At what strain along [11-20] under uniaxial stress does the uniaxial stress of Sb8Te9 (R-3m) come to −0.49 GPa, within 0.10 GPa? Calculations with revPBE+D3(BJ) in CP2K provide the answer. Only a fixed set of settings could be run, namely -2, -1, +1 and +2 %.

I began at +2 %, which gave 0.97 GPa. The last result was too high, and because more stretching needs more tensile stress, the following run used +1 %. It returned 0.48 GPa. A straight line through the last two runs reaches the target at about −1.0 %. The nearest available setting is −1 %, and it gave −0.46 GPa. This falls within the tolerance, and the search was complete.